At which biaxial strain in the (0001) plane does the mean nearest-neighbour distance of Zr3Ti2Pb5O15 (R3m) reach 2.0710 Å, within 0.0005 Å? We answer this with PBE calculations in VASP. Runs can be performed at -2.4, -1.2, 0, +1.2 and +2.4 %, but not at any intermediate setting.

Starting at -1.2 %, we obtain 2.0732 Å. Given that stretching a crystal usually moves its atoms apart, we step from a result that is too high to -2.4 %. There we find 2.0708 Å. With 2.0708 Å at -2.4 %, the target of 2.0710 Å is reached. In all, two runs were needed.